## Films that contain ruthenium: a search by net spin moment per atom

Goal: a net spin moment per atom of 0.42 μB, within 0.04 μB. Candidates: 12 films that contain ruthenium. Method: PBEsol in the unnamed code, one candidate per run.

We already have the density of states near the Fermi level of each candidate from earlier calculations. They are listed below.

```
candidate        crystal structure                     film  DOS within 0.2 eV of the Fermi level (states/eV per atom)
CoRu2Sn(110)               Heusler                    6.5 Å                                                       1.65
CoCu2Ru(11-20)                P3m1                    5.1 Å                                                       0.99
FeCo2Ru(001)                     –   8 Å, Ru at the surface                                                       1.08
FeRu4(10-10)                     –  12 Å, Fe at the surface                                                       1.12
FeNi2Ru(001)                     –   9 Å, Ru at the surface                                                       1.29
Al6CoNiRu4(010)               Cmmm                    6.2 Å                                                       0.75
Co2RhRu2(11-20)                R3m                    6.5 Å                                                       1.42
CoRuSi2(001)                  P2_1                   13.7 Å                                                       0.52
CoRu3Mo3(11-20)                R3m                    5.4 Å                                                       1.24
In7Tl2Ru3(100)                   –  10 Å, Tl at the surface                                                       0.74
CoNiPtRu(110)                 P4mm                    7.4 Å                                                       1.51
Al5Co4Ru(101)                    –  11 Å, Al at the surface                                                       0.64
```

Earlier results for films that contain ruthenium help here. In these, the net spin moment per atom is mostly larger when the density of states near the Fermi level is higher.

We begin with Al5Co4Ru(101) and get 0.16 μB. Too low. Next is Al6CoNiRu4(010), whose density of states near the Fermi level is higher (0.75 states/eV per atom). The result is 0.00 μB. The result for Al6CoNiRu4(010) moved away from the target. This goes against the rule of thumb. So the density of states near the Fermi level is not all that counts. The search goes on. Since the value is below the target, the next choice is CoCu2Ru(11-20), whose density of states near the Fermi level is higher at 0.99 states/eV per atom. The result is 0.45 μB. This crystal fits. The search stops here.